### Finding the pressure at which WSnO5 (Pmm2) reaches a given mean nearest-neighbour distance

For WSnO5 (Pmm2), the mean nearest-neighbour distance depends on the pressure. Using PBEsol in VASP, we search for the pressure that gives 1.8900 Å, within 0.0007 Å. Consider only 0, 4, 8 and 12 GPa, since runs at any other setting are not possible here.

A first calculation at 12 GPa gives 1.8760 Å. With the value too low, the next setting is chosen on the side indicated by the fact that pressure usually brings the atoms closer together. This is 8 GPa, and the result is 1.8762 Å.

The last step went the right way but not far enough. The next run is at 4 GPa, further on, and gives 1.8823 Å. Drawing a straight line through the last two results puts the target near −1.0 GPa. The closest setting available is 0 GPa. It gives 1.8897 Å. The value is accepted. In total, four runs were made.